Target: a volume per atom of 15.247 Å³, within 0.200 Å³. Candidates: 11 crystals that contain palladium. Method: vdW-DF3-opt1 in Quantum ESPRESSO, one candidate at a time. For all candidates, the mean atomic mass is known in advance:

```
candidate             mean atomic mass (u)
AlPd7 (Fm-3m)                         96.5
Pd2Si (antifluorite)                  80.3
TaPd (CsCl type)                     143.7
TaPd (R-3m)                          143.7
Ta2PdO6 (P4_2/mnm)                    62.7
PdRhO2 (R-3m)                         60.3
CuPd2Sn (P4/mmm)                      98.8
PdIrO2 (R-3m)                         82.7
CoPdO2 (R-3m)                         49.3
InPd5 (P-62m)                        107.8
CoNiPd2Si4 (Pm)                       55.4
```

For crystals that contain palladium, earlier results link the two properties. Those with a higher mean atomic mass mostly have a larger volume per atom. The next candidate is chosen on this basis.

The search begins with PdRhO2, which gives 11.931 Å³.

Below the target, so we move to a higher mean atomic mass. InPd5 has 107.8 u and gives 15.481 Å³.

A linear estimate from the last two results gives a mean atomic mass of about 104.7 u. The closest remaining candidate is CuPd2Sn, at 98.8 u. The result is 15.269 Å³.

The search is complete. This is the crystal it was looking for.